The question is which strain along [001] under uniaxial stress brings the Fermi velocity of ReO3 (ReO3 type) to 8.722 ×10⁵ m/s, within 0.020 ×10⁵ m/s. Calculations with r2SCAN in VASP 6.6.1 answer it. The set of possible settings is limited to -1, 0, +1 and +2 %.

The first run, at 0 %, gives 8.775 ×10⁵ m/s.
The result lies above the target. With one point, the trend is unknown. The next run, at +2 %, gives 8.595 ×10⁵ m/s.
A straight line through the last two runs reaches the target near +0.6 %. The nearest available setting is +1 %. It gives 8.691 ×10⁵ m/s.
No available setting hits 8.722 ×10⁵ m/s within the tolerance. The target lies between the results for 0 % and +1 %. The closest is +1 %, with 8.691 ×10⁵ m/s. Interpolating linearly between 0 % and +1 % gives about +0.6 %.